The question here is which of 10 films that contain arsenic has an electron affinity of 4.216 eV, within 0.030 eV. We calculate the electron affinity one candidate at a time with PBE in GPAW. From earlier calculations, we already know the band gap of each candidate:

| candidate | crystal structure | film | band gap (eV) |
|---|---|---|---|
| GaIn2SbAs2(010) | Imm2 | 19.6 Å | 0.2 |
| AlGa2SbAs2(010) | Cm | 4.2 Å | 1.5 |
| AlGa2As3(100) | I-4m2 | 4.1 Å | 1.6 |
| GaInAs2(11-20) | P3m1 | 4.2 Å | 1.8 |
| Al2B3As5(100) | C2 | 4.1 Å | 0.3 |
| AlGa5As6(010) | Cm | 6.1 Å | 0.4 |
| CrCuAsBr(11-20) | R3m | 7.4 Å | 0.3 |
| Ga2InSb2As(11-20) | P3m1 | 4.4 Å | 1.2 |
| Al6SbAs4P(010) | Cm | 12.3 Å | 0.9 |
| In3SbAsN(11-20) | P3m1 | 6.3 Å | 0.3 |

Earlier results for films that contain arsenic show that those with a larger band gap mostly have a smaller electron affinity, and we use this to guide the choice.

1. First up is CrCuAsBr(11-20), with an electron affinity of 4.445 eV.
2. The result exceeds the target, so a larger band gap is needed. Al6SbAs4P(010) has 0.9 eV and gives 4.296 eV.
3. A straight line through the last two results puts the target at a band gap of about 1.2 eV. Of the crystals left, Ga2InSb2As(11-20) comes closest with 1.2 eV, and it gives 3.817 eV.

After three runs, the picture is this. Based on our results and the rule behind the search, the wanted crystal should have a band gap between 0.9 eV and 1.2 eV. When we check the untried candidates, not one of them has a band gap in that interval. So we close the search without finding it. For reference, the closest value we saw was Al6SbAs4P(010)'s, 4.296 eV.